To find the pressure at which the band gap of CuCrO2 (C2/m) comes to 1.08 eV, give or take 0.01 eV, I did a series of PBEsol runs in GPAW. Runs are possible at 0, 5, 10 and 20 GPa and at no other settings.

At 0 GPa the result is 1.17 eV. The next run uses 5 GPa and gives 1.11 eV. I chose it because the first run, made at the extreme setting, gave a result that was too high, so only settings on one side were left. Not far enough yet, so the next run is further along at 20 GPa, which gives 0.85 eV. The target lies between the results at 5 GPa and 20 GPa, so I tried 10 GPa, in between. It gives 1.04 eV. No available setting hits the target. The results for 5 GPa and 10 GPa bracket 1.08 eV, yet both miss the tolerance. I note 5 GPa as the closest, at 1.11 eV, and a linear interpolation puts the target at roughly 7.1 GPa.

I have put every run from the steps above into the following table, in the order they were made.

| pressure (GPa) | band gap (eV) |
|---|---|
| 0 | 1.17 |
| 5 | 1.11 |
| 20 | 0.85 |
| 10 | 1.04 |